**Tuning the volume per atom of ZnS (zinc blende) by pressure**

At which pressure does the volume per atom of ZnS (zinc blende) reach 17.9 Å³, within 0.1 Å³? We answer this with PBEsol calculations in Quantum ESPRESSO. Only the settings 0, 3, 6, 9 and 12 GPa are available, so the search is limited to these values.

We start at 3 GPa and get 18.5 Å³.

The value so far is too high. Since pressure lowers the volume per atom, we move to 6 GPa, which gives 18.0 Å³.

That is within the tolerance, and the search ends after two runs.